The shear strain between [001] and [110] at which MgSe (zinc blende) reaches a target minimum direct gap

We ask at which shear strain between [001] and [110] the minimum direct gap of MgSe (zinc blende) reaches 2.370 eV, within 0.008 eV. We answer this with WC calculations in FLEUR MaX-R8.1. All structures had been relaxed with HSE06 before these calculations. Calculations are available only at 0, +1.12, +2.25 and +3.38 %.

Our first run uses 0 % and returns 2.466 eV. A value that is too high results from the first, extreme setting. Only the settings on one side stay in play. +2.25 % follows and gives 2.394 eV.

We draw a straight line through the last two results. It reaches the target at about +3.0 %. At +3.38 %, the nearest option, we obtain 2.354 eV. No available setting meets the target. The neighbouring settings +2.25 % and +3.38 % bracket 2.370 eV, but both miss the tolerance. +3.38 % comes closest and gives 2.354 eV. A straight line between the two results crosses the target near +2.9 %.

All runs are listed below in the order in which they were made.

| strain (%) | minimum direct gap (eV) |
|---|---|
| 0 | 2.466 |
| 2.25 | 2.394 |
| 3.38 | 2.354 |